Consider 12 crystals that contain sodium. Using MACE-MPA-0+D3(BJ) in MACE, we calculate the formation energy candidate by candidate until one reaches −2.812 eV/atom within 0.080 eV/atom.

The table below lists, for each candidate, the volume per atom obtained in earlier calculations.

| candidate | structure | volume per atom (Å³) |
|---|---|---|
| NaLuO2 | I4_1/amd | 12.6 |
| NaNbO3 | C2/c | 14.0 |
| KNa2TaNb2O9 | Pm | 12.9 |
| Na2CO3 | P6_3/mmc | 12.5 |
| KNa5Sb2O8 | P2 | 12.9 |
| NaTaO3 | Pnma | 11.9 |
| Na2ZnPbO4 | C222_1 | 15.8 |
| NaAgO | P4/mmm | 15.4 |
| NaLiY2S4 | P-1 | 20.6 |
| NaLiS2 | P3m1 | 18.5 |
| Na4IrO4 | I4/m | 13.2 |
| Rb2KNaS6 | Cm | 27.2 |

Earlier results give a useful hint here. For crystals that contain sodium, a larger volume per atom mostly goes together with a higher formation energy, so we can use the volume per atom of each candidate to guide the choice. Beginning with NaLiY2S4, we find −1.977 eV/atom. This is too high, so we turn to a crystal with a smaller volume per atom: Na2ZnPbO4, whose volume per atom is 15.8 Å³. It gives −1.450 eV/atom. This time the rule of thumb fails: Na2ZnPbO4 lies further from the target than before, so the volume per atom cannot be all that counts. The search continues. We are above the target and therefore move to a smaller volume per atom. For NaTaO3, at 11.9 Å³, we find −2.865 eV/atom. We have therefore found the crystal we were looking for, after three runs in total.